The question is at what biaxial strain in the (001) plane the mean nearest-neighbour distance of ZrHfCl8 (P2) reaches 2.3931 Å, to within 0.0004 Å. It is answered by calculations with rev-vdW-DF2 in CP2K 2026.2. The set-up allows -1.5, 0, +1.5 and +3 % only, so any answer has to come from one of these.

We begin at 0 %, which gives 2.3903 Å.
+1.5 % was chosen next because stretching a crystal usually moves its atoms apart and the last value was too low. It comes out at 2.3933 Å.
This meets the target of 2.3931 Å to within the tolerance, and the search ends.